# Selecting from crystals of space group Pm that contain platinum by mean nearest-neighbour distance

Among 10 crystals of space group Pm that contain platinum, we look for a mean nearest-neighbour distance of 2.4230 Å within 0.0050 Å, computing each candidate with PBEsol in VASP.

For each candidate we already know the mean atomic mass, given below:

| candidate | mean atomic mass (u) |
|---|---|
| FeCoNiPt | 92 |
| CoNi6PtSi8 | 52 |
| Co2Pt2SiSn3 | 112 |
| Pd2PtIrGe4 | 111 |
| Cd3Pt3Sn2 | 145 |
| Fe3CoNiPt | 80 |
| Pd3Pt5Si8 | 95 |
| Pt3IrSi4 | 111 |
| Fe2Ni5Pd4Pt | 85 |
| NiPd3Pt4Si8 | 86 |

For crystals of space group Pm that contain platinum, earlier results link a higher mean atomic mass with a larger mean nearest-neighbour distance in most cases. The next choice relies on this. For Co2Pt2SiSn3, the first candidate, we obtain a mean nearest-neighbour distance of 2.4896 Å. This is too high, so we take a crystal with a lower mean atomic mass next: Pd3Pt5Si8, whose mean atomic mass is 95 u. It gives 2.4249 Å. With its value inside the tolerance around the target of 2.4230 Å, this crystal completes the search after two runs.